The maximum zone-centre phonon frequency without LO shift across crystals that contain boron and the search for a chosen value

The aim is to identify, among 13 crystals that contain boron, one with a maximum zone-centre phonon frequency without LO shift of 476 cm⁻¹ within 20 cm⁻¹, and to this end the candidates are calculated one at a time with SevenNet-0 in SevenNet.

The table below gives the mean nearest-neighbour distance of the candidates, taken from earlier calculations.

```
candidate	structure	mean nearest-neighbour distance (Å)
InBP2	P-4m2	2.16
MnFe2Ni3B6	Amm2	1.95
Nb4BCS2	P-3m1	2.33
YPt6B2	P6/mmm	2.27
GaInBN3	I4mm	1.84
In3BN4	P3m1	1.95
SiPbB2O6	R-3	1.55
Al3BSbAs3	Ima2	2.29
InB3Sb2P2	R3m	2.12
TiB2	P6/mmm	1.96
TaB2	P6_3/mmc	1.95
B6Sb5As	P3m1	2.23
MgTiB2O6	R-3	1.52
```

For crystals that contain boron, earlier results indicate that a larger mean nearest-neighbour distance mostly comes with a lower maximum zone-centre phonon frequency without LO shift. This relation is used to direct the search. Starting with MnFe2Ni3B6, the calculation gives a maximum zone-centre phonon frequency without LO shift of 744 cm⁻¹. Because the value exceeds the target, B6Sb5As is tried next, since its mean nearest-neighbour distance of 2.23 Å is larger. It returns 585 cm⁻¹. With the value too high, the next choice is Nb4BCS2, which has a larger mean nearest-neighbour distance of 2.33 Å and gives 468 cm⁻¹. This crystal thus meets the target of 476 cm⁻¹, which concludes the search.